**The biaxial strain in the (0001) plane at which NiRuBi2 (P-3m1) reaches a target volume per atom**

At which biaxial strain in the (0001) plane does the volume per atom of NiRuBi2 (P-3m1) come to 20.952 Å³, within 0.030 Å³? Calculations with PBE in VASP 6.6.1 are used to answer this. Calculations are available only at the following settings: -0.8, 0, +0.8 and +1.6 %.

Starting at 0 %, the result is 20.602 Å³. As the result to date is too low, and because stretching a crystal usually gives it more volume, the search moves to +1.6 %. This gives 20.968 Å³. That is close enough to 20.952 Å³, and no further runs are made. In total two runs were needed. By interpolation, the value would be exactly 20.952 Å³ at about +1.530 %.